Finding the biaxial strain in the (0001) plane that gives MgZn3S4 (P3m1) a chosen minimum direct gap

Task: find the biaxial strain in the (0001) plane that brings the minimum direct gap of MgZn3S4 (P3m1) to 2.219 eV. The result may deviate by 0.010 eV. We compute with PBEsol in GPAW. Only the following settings can be computed: 0, +1, +2 and +3 %.

A run at 0 % comes first. It returns 2.250 eV.

An extreme setting was tried first. The value there is too high. Only one direction is left open. Setting +2 % is run next. It yields 2.148 eV.

The linear estimate from the last two runs is about +0.6 %. We run the nearest setting, +1 %. The result is 2.223 eV.

The result is close enough to 2.219 eV. No further run is needed.